**Candidates from films with (0001) faces that contain cobalt with a prescribed maximum atomic spin moment**

Which of 9 films with (0001) faces that contain cobalt has a maximum atomic spin moment of 2.00 μB within 0.05 μB? To answer this, candidates were calculated one after another using r2SCAN as implemented in the unnamed code. The structures employed here were taken from earlier relaxations performed with PBE. The table below gives the density of states near the Fermi level of each candidate, taken from earlier calculations.

| candidate | crystal structure | film | DOS within 0.2 eV of the Fermi level (states/eV per atom) |
|---|---|---|---|
| Fe3CoPd(0001) | – | 8 Å, Pd at the surface | 0.675 |
| Fe3CoNi(0001) | – | 8 Å, Ni at the surface | 0.702 |
| Fe2Co5(0001) | – | 14 Å, Fe at the surface | 0.959 |
| Co5Ni2(0001) | – | 14 Å, Ni at the surface | 0.856 |
| Fe3Co2(0001) | – | 8 Å, Co at the surface | 0.631 |
| Co5Ag2(0001) | – | 14 Å, Ag at the surface | 0.687 |
| MnFe3Co(0001) | – | 8 Å, Mn at the surface | 0.591 |
| Co3W(0001) | P6_3/mmc | 8.2 Å | 0.850 |
| Co(0001) | – | 14 Å, Co at the surface | 0.741 |

For films with (0001) faces that contain cobalt, earlier calculations indicate that the maximum atomic spin moment is mostly smaller where the density of states near the Fermi level is higher. This relation informed the order in which candidates were examined.

For Fe3Co2(0001), taken first, the result is 2.89 μB. Since the result is too high, a candidate with a higher density of states near the Fermi level was selected, namely Fe3CoNi(0001) (0.702 states/eV per atom), which gives 3.02 μB. The result for Fe3CoNi(0001) moved away from the target, contrary to the rule of thumb, so the density of states near the Fermi level is evidently not the only factor. Being above the target, this result points to a higher density of states near the Fermi level. Co3W(0001), with 0.850 states/eV per atom, was therefore calculated next and gives 1.15 μB. A linear estimate from the two most recent results places the target near a density of states near the Fermi level of 0.783 states/eV per atom. The nearest remaining candidate is Co(0001), with 0.741 states/eV per atom, which yields 2.00 μB. This crystal is therefore the one sought, and the search ends here.